Let me now determine at which pressure the band gap of CsLaCl4 (R-3m) equals 6.09 eV to within 0.01 eV. I calculate it with HSE06, running PySCF 2.15.1. Before these calculations, the structures had been relaxed with another method, namely PBEsol. The runs I have available cover 0, 1.5, 3, 4.5 and 6 GPa and nothing in between.

I begin at 4.5 GPa, which gives 6.00 eV. The result lies below the target, and a second run is needed to find the direction. At 3 GPa it comes out at 6.03 eV. From a straight line through the two latest points I estimate about 0.0 GPa. So I run at 0 GPa, the nearest setting available, and find 6.08 eV. The result lies within the tolerance of the target, so I am done after three runs.